## Finding the share of Si replaced by Sn that gives Si5GeN8 (Pm) a chosen lattice parameter c

Our question: at what share of Si replaced by Sn does the lattice parameter c of Si5GeN8 (Pm) reach 7.7878 Å, within 0.0400 Å? We answer it with PET-OMAD-S calculations in UPET 0.3.1. The available settings are 0, 20, 60, 80 and 100 %. No values in between can be computed here.

Run one, at 60 %, gives 8.3825 Å. That is too high. One run does not tell us which way to go. So we make a second run, at 100 %. It gives 8.7411 Å.

That moved us away from the target. We turn around and try 20 %. The result is 7.9210 Å. A linear estimate gives about 7 %. We pick 0 %, the closest available setting. The run gives 7.7040 Å. Here we must stop. The results for 0 % and 20 % bracket the target of 7.7878 Å. Yet both miss the tolerance, and there is no setting between them. We report 0 % as the closest, with 7.7040 Å. Linear interpolation puts the target near 8 %.